The task is to find the biaxial strain in the (010) plane that brings the mean nearest-neighbour distance of CoPt3Si3Ge (Pm) to 2.392 Å within 0.001 Å. I use vdW-DF-cx in SIESTA 5.4.2 for each run. Only the following settings can be computed: -2, -1, 0, +1 and +2 %.

A first run at +2 % yields 2.397 Å.

+1 % is the next setting I try, because the value is too high and stretching a crystal usually moves its atoms apart. It yields 2.392 Å.

This satisfies the tolerance, so no further run is needed.